### Tuning the entropy at 298 K of WSi2 (I4/mmm) by means of the pressure

The aim here is to find the pressure at which WSi2 (I4/mmm) has an entropy at 298 K of 20.78 J/(K·mol of atoms), within 0.07 J/(K·mol of atoms), using PBEsol calculations in VASP. Only the settings 0, 2.5, 5 and 10 GPa are available for runs in this workflow.

The first run, at 0 GPa, gives 21.55 J/(K·mol of atoms). The first run used a setting at the end of the available range, and its result was too high. Only settings on one side therefore remain, and the next to try is 5 GPa, which gives 20.83 J/(K·mol of atoms). That is within the tolerance of the target value, and no further runs are needed.